The task is to find, among 9 crystals that contain lead, one with a minimum direct gap of 0.4 eV, give or take 0.1 eV. Candidates are calculated one by one with PBE in VASP 6.6.1.

For every candidate, the mean atomic mass is known in advance:

```
candidate          mean atomic mass (u)
Cd3PbS4 (R3m)                     84.08
HfTiPb2O6 (I4/m)                  73.68
ZnPb2Cl6 (I4/mmm)                 76.94
Pb3TeSe2 (Immm)                  151.19
WMoPb2O8 (I-4)                    68.52
CdPbSe2 (R-3m)                   119.39
Pb7Se5S2 (Immm)                  136.38
PbBr2 (rutile)                   122.34
ScTaPb2O6 (Fm-3m)                 73.63
```

The choice is guided by what earlier results show for crystals that contain lead: those with a higher mean atomic mass mostly have a smaller minimum direct gap.

First up is Cd3PbS4: its minimum direct gap comes out at 1.4 eV. Too high, so we turn to a higher mean atomic mass, choosing CdPbSe2 (119.39 u), which gives 0.7 eV. A straight line through the last two results puts the target at a mean atomic mass of about 134.52 u. The nearest of the remaining candidates is Pb7Se5S2, at 136.38 u, and it gives 0.4 eV. That settles it: this is the crystal that meets the target of 0.4 eV.